# Search among crystals with the Heusler structure for a specified elastic constant C11

The aim of this search is to identify, among 8 crystals with the Heusler structure, one whose elastic constant C11 equals 255 GPa to within 7 GPa. Each candidate was calculated individually with VASP at the PBE level.

The volume per atom of each candidate, as known from earlier calculations, is listed in the table below.

```
candidate  volume per atom (Å³)
LiIn2Pt                   18.13
PrMgCd2                   25.16
ScAg2Au                   18.53
MnFe2Si                   10.88
ZnAg2Ge                   17.63
Ta2OsMo                   16.45
Ni2CuSn                   13.44
LiGa2Ni                   13.01
```

For crystals with the Heusler structure, earlier calculations indicate that the elastic constant C11 is mostly lower where the volume per atom is larger. This relation informed the order in which candidates were examined.

We began with LiGa2Ni, obtaining an elastic constant C11 of 113 GPa. Being below the target, this result points to a smaller volume per atom. MnFe2Si, with 10.88 Å³, was therefore calculated next and gives 254 GPa. Its value matches the target of 255 GPa within the tolerance, so this is the crystal being looked for.